# Search over biaxial strain in the (010) plane for a target density in BaGa2As2 (P2_1/c)

The search described below seeks the biaxial strain in the (010) plane at which BaGa2As2 (P2_1/c) has a density of 5.74 g/cm³, within 0.02 g/cm³, with every run done with PET-OMAD-S in UPET 0.3.1. Runs are available at -4.5, -3, -1.5 and 0 % and at no other settings, which means the setting in question can only be one of these.

The search begins at 0 %, where the result is 5.63 g/cm³. It is known that stretching a crystal usually lowers its density. With the current value too low, this pointed the search toward -3 %, and the run there gave 5.84 g/cm³.

From a straight line through the last two runs, the target should be reached at about -1.6 %. The next run is therefore made at -1.5 %, the nearest setting available, and gives 5.73 g/cm³. The result is within the tolerance of the target, which concludes the search.